The aim was to find the biaxial strain in the (001) plane at which the mean nearest-neighbour distance of GaCuTe2 (I-42d) reached 2.6026 Å within 0.0010 Å. This was determined from PBE calculations in the unnamed code. The grid of settings comprised -1.6, -0.8, 0, +0.8 and +1.6 % only.

A first calculation was made at 0 % and gave 2.6153 Å. The value obtained so far was too high. Since stretching a crystal usually moves its atoms apart, the next run used -0.8 %, which gave 2.6086 Å. From the last two points, a linear estimate put the target at roughly -1.52 %. The closest setting, -1.6 %, was used next and gave 2.6019 Å. With this result inside the tolerance, the search ended.